**Searching among crystals of three elements for a target effective electron mass**

To find which of 11 crystals of three elements reaches an effective electron mass of 0.06 mₑ within 0.01 mₑ, the candidates are calculated one by one with PBEsol+D3(BJ) in VASP. Structural relaxation had already been done with r2SCAN, and the calculations use those structures.

For each candidate, the band gap is already known from earlier calculations and is given in the following table.

```
candidate  structure  band gap (eV)
GaAlAs2           Cm           0.84
SrGa2Se4        Cccm           1.80
AlInAs2        I-42d           0.71
Ga7As6P           R3           0.59
InAlSb2        I-42d           0.48
AlInP2         I-42d           1.58
Al3InO6          R-3           3.77
SrIn2Se4        Cccm           1.63
SrCa2As2       P-3m1           1.49
GaIn3S6           R3           0.30
SrAl2Se4        Cccm           2.93
```

Within crystals of three elements, earlier results show that the effective electron mass is mostly larger where the band gap is larger. This tendency guides the selection.

For SrAl2Se4, the first candidate, the effective electron mass comes out as 0.21 mₑ.

Since the value is too high, a crystal with a smaller band gap is chosen next. This is SrGa2Se4, with 1.80 eV, and it gives 0.36 mₑ.

The result for SrGa2Se4 moved away from the target, against the rule of thumb, so band gap is not all that counts. The search continues. With the value too high, InAlSb2 follows, having a smaller band gap of 0.48 eV. It gives 0.03 mₑ.

A straight line through the last two results puts the target at a band gap of about 0.60 eV. Of the candidates left, Ga7As6P comes nearest at 0.59 eV, and it gives 0.04 mₑ.

Since the value is too low, a crystal with a larger band gap is chosen next. This is AlInAs2, with 0.71 eV, and it gives 0.05 mₑ.

With this result inside the tolerance, the search among crystals ends after five runs.